The task was to find the biaxial strain in the (010) plane at which the density of IrRu3O8 (Cmmm) reached 8.202 g/cm³, within 0.020 g/cm³. This was answered with calculations using r2SCAN in VASP. Runs could be carried out only at -2, -1, 0, +1 and +2 %.

The search began with a run at −1 % and a result of 8.334 g/cm³.

The value at that point was too high. Since stretching a crystal usually lowers its density, the next run used 0 %, which gave 8.210 g/cm³.

This was within the tolerance, and the search ended there.